# Adjusting the pressure to bring La2YScO6 (Amm2) to a target lattice parameter b

The task is to find the pressure for which the lattice parameter b of La2YScO6 (Amm2) equals 9.038 Å, allowing 0.020 Å. Runs are done with PBEsol in Quantum ESPRESSO. We are restricted to 0, 5, 10 and 15 GPa. Any other setting cannot be run.

Run 1, at 15 GPa, gives 8.938 Å.

The result is too low, and pressure usually shortens the lattice parameters. Moved to 5 GPa accordingly, which gives 9.151 Å.

From a linear estimate the target lies at about 10.3 GPa. The run at 10 GPa, as near as is available, gives 9.040 Å.

That meets the target of 9.038 Å within tolerance. No further runs needed.